## Biaxial strain in the (0001) plane needed for a target mean nearest-neighbour distance of In4Sb2AsP (R3m)

The question is at which biaxial strain in the (0001) plane the mean nearest-neighbour distance of In4Sb2AsP (R3m) comes to 2.6972 Å, within 0.0009 Å. The runs use SevenNet-0 in SevenNet. Only the settings -1, 0, +1 and +2 % can be computed.

At 0 %, the first run gives 2.6910 Å. The value so far is too low. Since stretching a crystal usually moves its atoms apart, the next setting is +2 %. It gives 2.7037 Å. A linear estimate from the last two runs gives about +1.0 %. The run is made at +1 %, the nearest setting. Result: 2.6972 Å. The result is close enough to the target. No further run is needed.

Below is the full list of runs, in the order they were carried out.

```
strain (%)  mean nearest-neighbour distance (Å)
0                                        2.6910
2                                        2.7037
1                                        2.6972
```